Aim: find which of 11 crystals that contain barium has a mean nearest-neighbour distance of 2.201 Å, within 0.040 Å. The mean nearest-neighbour distance is calculated with PBE in VASP 6.6.1, one candidate at a time. The candidates, with their known mean atomic mass:

| candidate | structure | mean atomic mass (u) |
|---|---|---|
| BaSr2MgSn2O8 | P-3m1 | 50.2 |
| Ba2ScNbO6 | Amm2 | 50.9 |
| BaCd2AsP | P4mm | 93.6 |
| BaPbS2 | P2_1/c | 102.2 |
| Ba3Sr3Ge2S2 | P-4m2 | 88.4 |
| BaZrAl2O6 | P4/mmm | 37.9 |
| BaCuO2 | Cmcm | 58.2 |
| BaHgPbSe3 | P-6 | 130.3 |
| Ba2TiPbO6 | P4/mmm | 62.6 |
| Ba2TeO | P3m1 | 104.6 |
| Rb2Ba3Sr3 | R3m | 105.7 |

The choice uses a trend seen before in crystals that contain barium. Crystals of this kind with a higher mean atomic mass mostly have a larger mean nearest-neighbour distance.

1. First candidate: Rb2Ba3Sr3. Its mean nearest-neighbour distance comes out at 4.364 Å.
2. Above the target. Next candidate: BaZrAl2O6, with a lower mean atomic mass of 37.9 u. Result: 2.015 Å.
3. A straight line through the last two results puts the target at a mean atomic mass of about 43.3 u. Of the candidates left, BaSr2MgSn2O8 comes nearest with 50.2 u, and it gives 2.092 Å.
4. A straight line through the last two results puts the target at a mean atomic mass of about 67.6 u. Closest among those left is Ba2TiPbO6 (62.6 u), which gives 2.207 Å.

It matches 2.201 Å within the tolerance. The search ends with this crystal.